### Which pressure yields the wanted lattice parameter a for OsB2 (Pmmn)

Task: find the pressure at which the lattice parameter a of OsB2 (Pmmn) reaches 2.8409 Å, within 0.0020 Å. Calculations with r2SCAN in VASP 6.6.1 answer this. Runs are possible only at 0, 4, 8 and 12 GPa.

Starting at 0 GPa yields 2.8809 Å. Because pressure usually shortens the lattice parameters, a value that is too high calls for a move toward 4 GPa. There the result is 2.8670 Å. From the last two runs, a linear estimate gives roughly 11.5 GPa. 12 GPa is the nearest setting on offer, and it yields 2.8415 Å. That is within the tolerance of the target, so the search ends.